At which biaxial strain in the (001) plane does the minimum direct gap of Ba2SrHfTi2O9 (Cmmm) come to 2.639 eV, within 0.005 eV? This was determined from r2SCAN calculations in VASP. Only the settings -2, -1, 0, +1 and +2 % are accessible in the present set of runs.

At 0 %, the initial calculation yields 2.656 eV.

A second run at +1 %, made because the first value was too high and the direction not yet known, yields 2.636 eV.

Since this result is within the tolerance, no further runs were needed. In total, the search took two runs.